The target is a minimum direct gap of 0.57 eV for Si3Sn (R3m), within 0.01 eV, and the setting to find is the strain along [0001] under uniaxial stress. The runs used SCAN in VASP 6.6.1. The setup allows runs at -3, -1.5, 0, +1.5 and +3 % and at no other settings.

I started at +3 %, which gives 0.76 eV. With the first run at the limit of the range giving a value that was too high, every remaining setting lies on one side of it. Next in line was 0 %, which gave 0.66 eV. The last two runs give a linear estimate of about -2.7 %. The next run is at -3 %, the nearest setting, and gives 0.57 eV. That is within the tolerance of the target, so the search ends here.